## Searching crystals of space group C2/m for a given formation energy

Which of these 10 crystals of space group C2/m has a formation energy of −2.414 eV/atom, within 0.100 eV/atom? We find out by calculating one candidate after another with SevenNet-l3i5 in SevenNet 0.13.0.

For every candidate, the mean nearest-neighbour distance is available from earlier calculations. They are listed below.

| candidate | mean nearest-neighbour distance (Å) |
|---|---|
| ScInO3 | 2.0703 |
| LaGaO3 | 2.0287 |
| Y2Si2O7 | 1.7575 |
| TlAu7O4 | 2.0850 |
| Mg5ZnO6 | 2.1270 |
| W3MoSi6Ge2 | 2.6341 |
| CaAl2Ga2 | 2.7134 |
| LaAlO3 | 1.9685 |
| Al2Ga | 2.8263 |
| LaScAu2O4 | 2.0964 |

Earlier results on crystals of space group C2/m link the two properties. Where the mean nearest-neighbour distance is larger, the formation energy is mostly higher as well, and this guides which candidate to try. LaScAu2O4 first. Its formation energy is −2.167 eV/atom. Since that is too high, we pick a crystal with a smaller mean nearest-neighbour distance, namely LaGaO3 at 2.0287 Å. It gives −2.638 eV/atom. The last two results, on a straight line, point to a mean nearest-neighbour distance of about 2.0609 Å. ScInO3 is closest with 2.0703 Å and gives −2.480 eV/atom. That settles it. This crystal is the one looked for.